Searching films with (110) faces that contain fluorine for a target ionisation energy

Goal: among 12 films with (110) faces that contain fluorine, one with an ionisation energy of 6.433 eV, within 0.200 eV. Candidates run one by one with PBE in Quantum ESPRESSO.

From earlier calculations, the candidates have the following band gaps.

| candidate | crystal structure | film | band gap (eV) |
|---|---|---|---|
| Cs2TlFeF6(110) | Fm-3m | 6.6 Å | 1.7 |
| Cs2GaAgF6(110) | Fm-3m | 9.5 Å | 2.6 |
| SrCa2Br2F4(110) | – | 10 Å, Br at the surface | 4.3 |
| LaOF(110) | half-Heusler | 8.2 Å | 3.8 |
| K2SiF6(110) | – | 12 Å, F at the surface | 6.7 |
| CaHF(110) | half-Heusler | 7.7 Å | 3.9 |
| K2SiBrF5(110) | – | 12 Å, Br at the surface | 1.6 |
| Rb2KCrF6(110) | Fm-3m | 12.7 Å | 2.0 |
| KNaGeF6(110) | F-43m | 5.9 Å | 5.5 |
| CsRbGeF6(110) | F-43m | 6.4 Å | 6.0 |
| SrCa2H2F4(110) | – | 10 Å, H at the surface | 4.5 |
| CsKF2(110) | P4/mmm | 11.7 Å | 4.5 |

In earlier results for films with (110) faces that contain fluorine, the ionisation energy is mostly higher when the band gap is larger. This is used to pick candidates. Start with SrCa2Br2F4(110). Its ionisation energy is 7.557 eV. This is too high, so a crystal with a smaller band gap is taken next: Cs2GaAgF6(110), whose band gap is 2.6 eV. It gives 6.385 eV. That meets the target. The search ends with this crystal after two runs.